The question is which of 13 crystals of space group R-3c has a formation energy of -1.89 eV/atom, within 0.10 eV/atom. The formation energy is calculated with WC in SIESTA, one candidate at a time. For each candidate, the volume per atom had already been calculated. These values are as follows.

```
candidate  volume per atom (Å³)
YScO3                      12.3
LaTiO3                     12.1
In2O3                      13.0
SrHfO3                     13.5
Ga2O3                       9.9
Rh2O3                      10.5
Ni2CuSn3                   17.2
CuAu2Sn3                   21.5
CuBiO3                     13.3
Ga2Se3                     21.9
Li2Cl3                     18.9
CuPd2Sn3                   19.7
Li2I3                      29.2
```

In earlier results for crystals of space group R-3c, the volume per atom and the formation energy mostly rise together, and this relation guided which candidate came next. The search begins with Ni2CuSn3, which gives -0.11 eV/atom. Too high a value calls for a smaller volume per atom, so Ga2O3, with 9.9 Å³, follows and gives -1.94 eV/atom. The calculation for Ga2O3 yields -1.94 eV/atom, in agreement with the target of -1.89 eV/atom.